For Mg (hcp), runs with PBEsol in Quantum ESPRESSO 7.5 search for the share of Mg replaced by Al that brings the density to 2.717 g/cm³, within 0.050 g/cm³. At settings other than 0, 37.5, 62.5, 87.5 and 100 %, no runs can be done.

First run: 0 %, giving 1.792 g/cm³. A first run at the outermost setting fell short, giving a value that was too low. Settings on the opposite side are all that remain. At 37.5 %, the result is 2.132 g/cm³.

Right direction, but short of the target. Going on to 62.5 % gives 2.373 g/cm³. From the last two results, a straight line suggests roughly 98 %. The nearest choice is 100 %, which gives 2.747 g/cm³. This falls within the tolerance, so the search for 2.717 g/cm³ ends with four runs.

For reference, every run from the steps above is collected here, in order.

| share replaced (%) | density (g/cm³) |
|---|---|
| 0 | 1.792 |
| 37.5 | 2.132 |
| 62.5 | 2.373 |
| 100 | 2.747 |